# Target formation energy in crystals that contain yttrium

The question is which of 13 crystals that contain yttrium has a formation energy of -0.531 eV/atom, within 0.100 eV/atom. The formation energy is calculated with PBE in GPAW, one candidate after the other.

Known mean atomic mass of each candidate:

| candidate | structure | mean atomic mass (u) |
|---|---|---|
| Y2ScSb3 | Immm | 98 |
| YScGaN3 | P3m1 | 41 |
| YAlCo3Si | P6/mmm | 53 |
| Y3ScCu4 | Im-3m | 71 |
| La3YAl8 | P-4m2 | 60 |
| Na3CaYSe4 | P-43m | 57 |
| Y2SiO5 | Cmcm | 36 |
| Y4MgScFe2 | R-3m | 67 |
| YFeNi4Se8 | F-43m | 72 |
| LaYSc2O6 | P-3m1 | 41 |
| YInN2 | R-3m | 58 |
| BaYAs | I4/mmm | 100 |
| LaYH2O2 | P4/nmm | 44 |

The choice follows a trend seen in earlier results for crystals that contain yttrium. When the mean atomic mass is higher, the formation energy is mostly higher too. First candidate: Y2SiO5. Result: -3.060 eV/atom. This falls short. The next candidate, Y3ScCu4, has a higher mean atomic mass of 71 u. Its result is -0.249 eV/atom. A linear estimate from the last two results gives a mean atomic mass of about 67 u. The closest remaining candidate is Y4MgScFe2, at 67 u. The result is 0.187 eV/atom. The result for Y4MgScFe2 does not follow the rule of thumb. So mean atomic mass does not explain everything. The search continues. The next candidate, YAlCo3Si, has a lower mean atomic mass of 53 u and gives -0.559 eV/atom. This is the one that was looked for. The search stops after four runs.